Finding the biaxial strain in the (001) plane that gives Si3Ge3N8 (Pm) its wanted band gap

The task: find the biaxial strain in the (001) plane that gives Si3Ge3N8 (Pm) a band gap of 5.06 eV, within 0.02 eV. We use GLLB-SC in GPAW. A relaxation with PBEsol precedes these calculations and supplies the structures. The available runs use 0, +0.75, +1.5 and +2.25 %, and nothing lies in between.

The search begins at +2.25 %, which gives 4.71 eV. The search starts at the end of the available range, but the value there is too low. As a result, every remaining candidate lies on one side, and +0.75 % comes next. It yields 5.05 eV. This meets the target of 5.06 eV within the tolerance, after two runs in total.